My goal was a volume per atom of 11.1 Å³ for AlN (wurtzite), within 0.1 Å³, by adjusting the isotropic strain. I did the calculations in the unnamed code at the r2SCAN level. Of all the settings, only -4.41, -1.98, 0, +0.32 and +2.31 % are open to me for runs.

My first run, at 0 %, gave 10.4 Å³. The last result was too low, and since a stretched lattice has more volume per atom, +2.31 % was the sensible next setting. That run gave 11.1 Å³. Close enough to the target, so I stopped here.